Determination of the isotropic strain at which Ag (fcc) attains a prescribed shortest interatomic distance

The question addressed here is which isotropic strain yields a shortest interatomic distance of 2.87 Å for Ag (fcc), within 0.01 Å. It is answered by PBE calculations in the unnamed code. The set of settings for which runs are possible is limited to -2.46, 0, +1.31 and +1.46 %.

A first run at 0 % gives 2.93 Å. It is known that stretching the lattice lengthens the bonds. With the value so far too high, -2.46 % was therefore calculated next, giving 2.86 Å. This is within the tolerance of the target, 2.87 Å, and the search was ended after two runs.